This search covers 10 films that contain aluminium. We seek an electron affinity of 4.28 eV within 0.06 eV. Each candidate is calculated in turn with PBE in PySCF. All geometries had been optimized with PBEsol before this work. Earlier calculations give the band gap of each candidate:

| candidate | crystal structure | film | band gap (eV) |
|---|---|---|---|
| Al6SbAs2P3(100) | C2 | 18.0 Å | 0.804 |
| Al2CO(11-20) | P-6m2 | 5.2 Å | 1.986 |
| AlN(110) | zinc blende | 9.3 Å | 2.714 |
| Al3In2As5(100) | I-4m2 | 8.3 Å | 1.034 |
| InAlN2(010) | Pmc2_1 | 5.8 Å | 1.281 |
| AlInSbP(11-20) | R3m | 8.4 Å | 0.900 |
| AlIn2Sb2P(010) | Imm2 | 4.4 Å | 0.580 |
| AlInAs2(11-20) | R3m | 8.3 Å | 1.208 |
| AlIn2Sb2As(11-20) | P3m1 | 6.6 Å | 0.232 |
| Al4BSb5(100) | Imm2 | 8.4 Å | 0.509 |

Earlier results for films that contain aluminium show that a larger band gap mostly goes with a smaller electron affinity. This guides the choice.

1. The first candidate is AlIn2Sb2P(010). Its electron affinity comes out at 3.92 eV.
2. Below the target, the search moves to a smaller band gap and takes AlIn2Sb2As(11-20) (0.232 eV). This gives 4.53 eV.
3. A linear estimate from the last two results points to a band gap near 0.375 eV. The closest remaining candidate is Al4BSb5(100) (0.509 eV). Its result is 4.29 eV.

The result is close enough to 4.28 eV, so this is the crystal looked for.